## Which of the point defects in crystals that contain tellurium has the wanted change in volume per atom

The target is a change in volume per atom of -4.21 %, within 0.10 %. There are 11 point defects in crystals that contain tellurium to choose from. Candidates are calculated one by one, using PET-OMAD-S in UPET 0.3.1.

The distance to the site's neighbours of every candidate is known from earlier calculations. Here they are.

| candidate | crystal structure | defect | mean distance to neighbours (Å) |
|---|---|---|---|
| BiSb3Te5Se | P1 | I-doped, cell of 30 atoms | 3.27 |
| HgZnTe2 | P-4m2 | 25% Bi | 2.76 |
| Hg4TeSe2S | Amm2 | 6.25% Cu | 2.43 |
| Cd2TeSe | R3m | 14.3% N | 2.17 |
| Cd3TeSe2 | P-3m1 | Bi-doped, cell of 24 atoms | 3.05 |
| ZnCu2SiTe4 | I-42m | Ag-doped, cell of 32 atoms | 2.71 |
| Ag2Te | P2_1/c | I-doped, cell of 24 atoms | 3.07 |
| AlGaAg2Te4 | I-4 | Zn-doped, cell of 32 atoms | 2.62 |
| MgZn4Te2Se3 | Cm | 6.67% As | 2.38 |
| Pb2TeSe | R-3m | As-doped, cell of 28 atoms | 2.98 |
| Cd6TeSeS4 | P3m1 | Ga-doped, cell of 36 atoms | 2.35 |

Among point defects in crystals that contain tellurium, a larger distance to the site's neighbours mostly goes with a larger change in volume per atom. Earlier results show this. We use it to pick the next candidate.

The first candidate is Bi-doped Cd3TeSe2. Its change in volume per atom comes out at 0.48 %. The value is too high. The next crystal, Cd2TeSe with 14.3% N, has a smaller distance to the site's neighbours: 2.17 Å. It gives -4.27 %. This is the crystal we were looking for.